### A search among crystals of space group Pmm2 that contain nickel for a given maximum atomic spin moment

The goal is a maximum atomic spin moment of 2.761 μB, within 0.080 μB. We test 12 crystals of space group Pmm2 that contain nickel one by one, using PBEsol in SIESTA 5.4.2.

For each candidate, the density of states near the Fermi level is known from earlier calculations. The values are as follows.

| candidate | DOS within 0.2 eV of the Fermi level (states/eV per atom) |
|---|---|
| CoNiPtRu | 1.255 |
| Co2NiCu | 1.038 |
| FeCoNiPt | 0.991 |
| Co3NiPdPt | 1.180 |
| FeCoNi2 | 0.724 |
| Co3Ni2Cu3 | 1.171 |
| Co3Ni2Pd3 | 1.225 |
| Co3Ni2Ru3 | 1.351 |
| Mn3NiPdPt | 0.506 |
| CoNiPd2 | 1.039 |
| Fe2Co2Ni3Pd | 0.731 |
| MnCoNi6 | 1.169 |

This trend holds for crystals of space group Pmm2 that contain nickel in earlier results: a higher density of states near the Fermi level mostly means a smaller maximum atomic spin moment. It guides the next choice. First, CoNiPtRu: the maximum atomic spin moment is 1.096 μB. Since the value is too low, we try Fe2Co2Ni3Pd. Its density of states near the Fermi level of 0.731 states/eV per atom is lower. The result is 2.981 μB. This is too high, so a crystal with a higher density of states near the Fermi level is next: FeCoNiPt, with 0.991 states/eV per atom. It gives 2.815 μB. This is the crystal sought. In total, three runs were made.